We looked among 12 crystals of space group R3 for one whose effective hole mass came to 0.909 mₑ, within 0.070 mₑ, calculating one candidate after another with r2SCAN in GPAW. Previous calculations supplied the starting point, namely the minimum direct gap of each candidate, listed here.

| candidate | minimum direct gap (eV) |
|---|---|
| Si3Sn3N8 | 2.01 |
| MgCdSn2O6 | 2.55 |
| Cr4Se3S3 | 0.46 |
| MgHfCdGeO6 | 3.71 |
| MgCdGePbO6 | 1.09 |
| Ag3SI | 1.40 |
| ScIn5N6 | 0.89 |
| ScInBi2O6 | 3.62 |
| MgCdGeSnO6 | 2.32 |
| Na2TaNbS6 | 1.32 |
| CsHgAs3O6 | 2.27 |
| Ag6AsPS6 | 1.88 |

Among crystals of space group R3, a larger minimum direct gap had mostly gone together with a larger effective hole mass in earlier results. The search made use of this. The search began with Ag6AsPS6, which gave 0.565 mₑ. With the result too low, the next pick was CsHgAs3O6, whose minimum direct gap was larger at 2.27 eV. It gave 0.932 mₑ. With that result, the search had found its crystal after two runs.